At which strain along [100] under uniaxial stress does the transverse strain of HfSnS4 (Cmmm) reach 0.17 %, within 0.02 %? Calculations with PET-OMAD-S in UPET answer this. Only the values -1.5, -0.75, +0.75 and +1.5 % can be sampled in the calculations.

The starting point is +1.5 %. It gives −0.20 %. The value so far is too low. We know that a crystal that is stretched in one direction usually shrinks across it. The next run therefore used −0.75 %. It gave 0.10 %. From a straight line through the last two points, the target lies at about −1.27 %. The run at −1.5 % gives 0.21 %. No setting meets the target. The settings −1.5 % and −0.75 % are neighbours, and the target of 0.17 % lies between their results. Neither result is within the tolerance. The closest is −1.5 %, with 0.21 %. A straight line between the two results reaches the target at about −1.23 %.